Selection of crystals that contain carbon by electronic permittivity

Among 9 crystals that contain carbon, one is sought whose electronic permittivity equals 2.57, to within 0.10. Candidates are calculated one after another with r2SCAN+D3(BJ), using the unnamed plane-wave code. Prior to these calculations, the structures were relaxed with r2SCAN.

Earlier calculations provide the band gap of each candidate, as listed in the following table.

```
candidate	band gap (eV)
NaC (Immm)	3.788
LaCS (C2/m)	2.008
LiC (Immm)	3.755
La4C4S3O (Cm)	2.281
La2C2SO (Cm)	2.467
LaCO (C2/m)	3.390
NaLiC2 (Imm2)	3.797
La4C4SO3 (Cm)	2.859
SiC (R3m)	2.388
```

Prior results for crystals that contain carbon suggest that the electronic permittivity is mostly lower where the band gap is larger, and the search makes use of this relation.

For La2C2SO, the first candidate, the electronic permittivity is found to be 4.82.

This result is too high, so a crystal with a larger band gap is taken next: NaC, whose band gap is 3.788 eV. It gives 2.52.

With this value the search is complete, as this crystal meets the requirement.